Searching crystals of two elements for a chosen estimated Vickers hardness

Using PBEsol in VASP, we will calculate the estimated Vickers hardness of 11 crystals of two elements one by one until we find one at 4.1 GPa, allowing a deviation of 1.0 GPa.

Since the bulk modulus of each candidate was calculated earlier, we can list it right away:

```
candidate	bulk modulus (GPa)
InAs (Pa-3)	55.06
GaN (wurtzite)	188.51
SiC (zinc blende)	221.06
Si9Sn (I-4)	86.36
Si7Ge (P3m1)	90.68
Si7Sn (P-43m)	83.84
Ge3Sn (P-4m2)	58.77
SiGe2 (I4_1/amd)	76.99
GeSn (P3m1)	50.18
SiC7 (P-43m)	348.88
Si2Sn (P3m1)	68.81
```

For crystals of two elements, earlier results show a common pattern: when the bulk modulus is higher, the estimated Vickers hardness is mostly higher as well. Let's use that to pick candidates.

1. We begin with GaN. Its calculated estimated Vickers hardness is 16.3 GPa.
2. That is too high, so next is a crystal with a lower bulk modulus: Si9Sn, at 86.36 GPa. It gives 8.5 GPa.
3. Because the result is too high, we choose Ge3Sn, whose bulk modulus of 58.77 GPa is lower. Its result is 5.6 GPa.
4. The value lies above the target. A crystal with a lower bulk modulus is therefore next: GeSn, whose bulk modulus is 50.18 GPa. It gives 3.7 GPa.

This is the crystal we were looking for, so the search is finished.